The task is to find the share of In replaced by Al at which InAs (zinc blende) has a lattice parameter a of 5.79 Å, within 0.02 Å, using PBEsol in VASP. Calculations are available only at the following settings: 0, 25, 50, 75 and 100 %.

At 50 %, the first run yields 5.88 Å. The value is too high. With only one run the direction is unknown, so a second run follows at 75 %, giving 5.78 Å. The result meets the target of 5.79 Å within the tolerance, so no further run is needed. The search took two runs. An interpolation between the runs gives about 72.5 % for exactly 5.79 Å.